Among 15 crystals with the spinel structure, I look for a mean nearest-neighbour distance of 2.263 Å within 0.030 Å. Each candidate is calculated in turn with PBEsol in VASP 6.6.1.

The mean atomic mass is already known for every candidate and is listed below.

| candidate | mean atomic mass (u) |
|---|---|
| MgAl2O4 | 20 |
| Y2CdS4 | 60 |
| Cr2CdSe4 | 76 |
| Mn2ZnSe4 | 70 |
| SiSn2N4 | 46 |
| LiV2O4 | 25 |
| MnCr2S4 | 41 |
| MgSc2Se4 | 61 |
| CuRh2Te4 | 111 |
| CuRh2S4 | 57 |
| Co2NiO4 | 34 |
| ZnCr2Se4 | 69 |
| CuRh2Se4 | 84 |
| Ge2SiN4 | 33 |
| V2CuS4 | 42 |

I guide the selection by a trend seen in earlier results for crystals with the spinel structure: a higher mean atomic mass mostly comes with a larger mean nearest-neighbour distance. A first calculation for Cr2CdSe4 yields 2.529 Å. With the result above the target, I move to CuRh2S4, whose mean atomic mass of 57 u is lower. The calculation gives 2.282 Å. I therefore take this crystal as the one I was looking for, since its result meets the target within the tolerance. In total I made two runs.